At which biaxial strain in the (0001) plane does the density of YSc2InN4 (R3m) come to 5.749 g/cm³, within a tolerance of 0.010 g/cm³? This is established through calculations with PET-MAD-S 1.6 using UPET. For this purpose, computations are limited to the values -0.75, 0, +0.75 and +1.5 %.

The first run, at +0.75 %, gives 5.778 g/cm³. It is known that stretching a crystal usually lowers its density. As the value at this stage is too high, the search proceeds to +1.5 %, which gives 5.711 g/cm³. The target of 5.749 g/cm³ is bracketed by the results for +0.75 % and +1.5 %, which are neighbours among the available settings, and neither is within the tolerance. The setting +0.75 % comes nearest, with 5.778 g/cm³, and a straight-line interpolation suggests that the target corresponds to about +1.07 %.